Crystals of four elements with a given minimum direct gap

Target: a minimum direct gap of 1.02 eV (within 0.06 eV) among 17 crystals of four elements. Candidates are calculated one at a time with HSEsol using VASP 6.6.1. Before these calculations, all structures had been relaxed with r2SCAN+D3(BJ). For every candidate the mean atomic mass is available beforehand:

| candidate | structure | mean atomic mass (u) |
|---|---|---|
| Hf2Sn2Se3S5 | Pm | 83 |
| CuBiSeCl2 | Cmcm | 84 |
| Zr2Sn2Se3S5 | Pm | 68 |
| ZnCdSnO3 | P4mm | 57 |
| Mg2CdSn5O8 | Pm | 55 |
| ZrHfTi2S8 | P2/m | 52 |
| Hf2TiSe3S3 | Cm | 82 |
| GaTlTeSe | R3m | 120 |
| CaHg2SnO5 | P3m1 | 71 |
| BiSb3Te3Se3 | R3m | 119 |
| GeSnBi4Se8 | Cm | 119 |
| W3MoTe2Se6 | Pmm2 | 115 |
| Sc5SbTe7Se2 | P3m1 | 93 |
| MgCdSnO3 | P4mm | 51 |
| SbAs5Te7Se2 | P3m1 | 103 |
| Bi5SbTe7Se2 | P3m1 | 148 |
| InSbTe2S | R3m | 105 |

Within crystals of four elements, earlier data link a higher mean atomic mass with a smaller minimum direct gap in most cases. This guides the choice, and the rule is not applied beyond crystals of four elements.

The first candidate is GeSnBi4Se8, with a minimum direct gap of 0.22 eV. Below target, so a lower mean atomic mass is needed. Hf2TiSe3S3, at 82 u, gives 1.01 eV. With this result the crystal meets the target of 1.02 eV, after two runs in all.